Setting the in-plane stress of Ba2ZrTiO6 (P4mm) by biaxial strain in the (001) plane

This search uses PBEsol in CP2K to find out at which biaxial strain in the (001) plane the in-plane stress of Ba2ZrTiO6 (P4mm) comes to -5.342 GPa, within 1.000 GPa. Runs can be done only at -3, -1.5, +1.5 and +3 %, and at no other settings.

We start at +1.5 %, which gives 4.708 GPa.

-1.5 % comes next, because the value is too high and more stretching needs more tensile stress. This run gives -5.277 GPa. This result is within tolerance, and the search is done.